## Step by step: screening crystals that contain germanium for their minimum direct gap

Our question: among 10 crystals that contain germanium, which one has a minimum direct gap of 0.40 eV, to within 0.10 eV? Each candidate is calculated separately with LDA in VASP 6.6.1. The geometry of each crystal comes from an earlier relaxation with PBEsol, a separate method.

Here is the mean atomic mass of each candidate, known before the search begins.

```
candidate   structure  mean atomic mass (u)
Ge3Sn3N8           Pm                  49.0
Si3GeP4SeO         P1                  37.6
Ge2SnTe2Se         P1                  99.7
GeSnO4         I4_1md                  42.6
GeSnTe2            Cm                 111.6
SiGe5N8            Cc                  35.9
MgGeO3           Pnma                  29.0
Sr4GeSnO8        C2/m                  47.8
Si6GeC5            R3                  25.1
Si3Ge3N8           Pm                  29.6
```

When we look at earlier results for crystals that contain germanium, a higher mean atomic mass tends to go with a smaller minimum direct gap. That gives us a sensible way to choose.

Our first calculation is for Si6GeC5, with a result of 1.62 eV.

Too high. The next candidate should have a higher mean atomic mass, so we take Ge3Sn3N8, at 49.0 u, and get 0.78 eV.

To bring the value down toward the target, we try Ge2SnTe2Se, with a higher mean atomic mass of 99.7 u. The result is 0.34 eV.

This crystal matches the target closely enough, and the search is complete.